### Li2TaNbO6 (R-3): setting the volume per atom by changing the strain along [1-100] under uniaxial stress

For Li2TaNbO6 (R-3), the strain along [1-100] under uniaxial stress is changed until the volume per atom is 11.17 Å³, within 0.01 Å³. All runs are done with MACE-MPA-0 in MACE. Only the values 0, +0.8, +1.6 and +2.4 % can be sampled in the calculations.

The first run, at 0 %, gives 11.02 Å³. The last value was too low. It is known that stretching a crystal usually gives it more volume. This points to +1.6 % as the next setting. The run gave 11.12 Å³. From a straight line through the last two points, the target lies at about +2.40 %. The run at +2.4 % gives 11.17 Å³. The value is within the tolerance. No further runs are needed. The search took three runs.